# Identifying a crystal with the required formation energy among crystals that contain calcium

From a set of 14 crystals that contain calcium, a crystal with a formation energy of -0.808 eV/atom is sought, with a tolerance of 0.090 eV/atom. The formation energy is computed for one candidate at a time using r2SCAN in the unnamed code.

The volume per atom of each candidate is known from earlier calculations and is listed below.

```
candidate,structure,volume per atom (Å³)
BaCaSn2O6,P4/mmm,13.51
CaCdSn2P4,I-4,27.25
CaAlGaSe4,I-4,26.89
BaSrCa2Sb2O,Imm2,29.96
CaMgAlAgS4,I-4,23.80
CaLaAgTeO6,F-43m,14.01
CaNdMg4,F-43m,28.16
CaLaMg4,F-43m,28.29
CaAl4As4Se,R3m,24.77
Ca2LaTaO6,C2/m,14.29
BaSr2Ca15,C2/m,45.58
BaCaCd4Sb4,P2/m,30.92
Ba2Na4SrCaBi4,C2/m,34.06
CaCu2S2,I4/mmm,16.68
```

Among crystals that contain calcium, a larger volume per atom has mostly been found together with a higher formation energy in earlier results, and the search is directed accordingly.

The search begins with Ca2LaTaO6. Its formation energy is calculated to be -3.340 eV/atom. As the result is too low, a candidate with a larger volume per atom is taken next. For Ba2Na4SrCaBi4 (34.06 Å³), the calculation gives -0.878 eV/atom. This crystal meets the criterion, and no further candidates need to be examined.